### Adjusting the biaxial strain in the (111) plane to reach a set mean nearest-neighbour distance in Fe (bcc)

The aim was to find the biaxial strain in the (111) plane for which Fe (bcc) has a mean nearest-neighbour distance of 2.4553 Å, to a tolerance of 0.0020 Å. Calculations were carried out with PET-OMat-S in UPET. Runs are available at 0, +1.5, +3 and +4.5 % and at no other settings.

An initial calculation at +4.5 % returned 2.4082 Å.

The result at the limiting setting was too low, which left a single direction open for the search. The value obtained with +3 % was 2.4237 Å.

A linear estimate based on the last two runs places the target near -0.1 %. We therefore calculated at 0 %, the closest available setting, and obtained 2.4546 Å.

With this value inside the tolerance, the search was concluded.

The table below lists all runs described above in the order in which they were carried out.

```
strain (%)	mean nearest-neighbour distance (Å)
4.5	2.4082
3	2.4237
0	2.4546
```